We sought the biaxial strain in the (0001) plane at which the c-axis lattice thermal conductivity at 300 K of ScAlN2 (P3m1) reaches 57.6 W/(m K), within 0.1 W/(m K), using PBEsol calculations in VASP. Within this study, runs can be made at -1.2, 0, +1.2 and +2.4 % and at no other setting.

The first run, at 0 %, gives 57.2 W/(m K). The value falls short of the target, and with a single run the direction is unknown. At +2.4 %, a second calculation gives 58.5 W/(m K). A straight line through the last two runs reaches the target at about +0.7 %. The nearest available setting, +1.2 %, gives 57.5 W/(m K). The result agrees with the target of 57.6 W/(m K) within the tolerance, so the search stopped here.